This section asks which pressure gives Cu2O (Pn-3m) a minimum direct gap of 2.104 eV, within 0.006 eV. Each run is an HSE06 calculation in VASP. The geometries were taken from an earlier relaxation carried out with r2SCAN. We can run calculations at 0, 2, 4 and 6 GPa, and at no other settings.

The first run, at 4 GPa, gives 2.144 eV. The value is above the target. One run alone cannot tell us the direction, so we try 0 GPa next and obtain 2.058 eV. A straight line through the last two runs reaches the target at about 2.1 GPa. The nearest available setting is 2 GPa, which gives 2.102 eV. That is within the tolerance, so the search stops here.